### Reaching a wanted lattice parameter b in ZrHf2Te2Se4 (C2/m): a scan of the share of Se replaced by Sb

At which share of Se replaced by Sb does the lattice parameter b of ZrHf2Te2Se4 (C2/m) come to 3.7680 Å, within 0.0007 Å? This is answered with calculations using PBE+D3(BJ) in VASP. The choice is limited to 0, 8.33, 12.5 and 25 %, because runs were possible only at these settings.

Starting at 25 % gives a value of 3.7328 Å. With the first run at the limit of the range and its value too low, only the settings on the far side were left to try. 12.5 % came next and gave 3.7594 Å. The last two runs give a linear estimate of about 8.5 %. The nearest setting to this is 8.33 %, where the result is 3.7663 Å. Going in the same direction, the next run is at 0 %, since the last step was not large enough. The result is 3.7700 Å. No available setting meets the target. The results for 0 % and 8.33 % enclose 3.7680 Å, yet both lie outside the tolerance. Of these, 8.33 % comes closest with 3.7663 Å. Interpolating in a straight line gives about 4.5 % for the setting that would match.

The table below lists all runs described above, in the order in which they were made.

```
share replaced (%)   b (Å)
25                  3.7328
12.5                3.7594
8.33                3.7663
0                   3.7700
```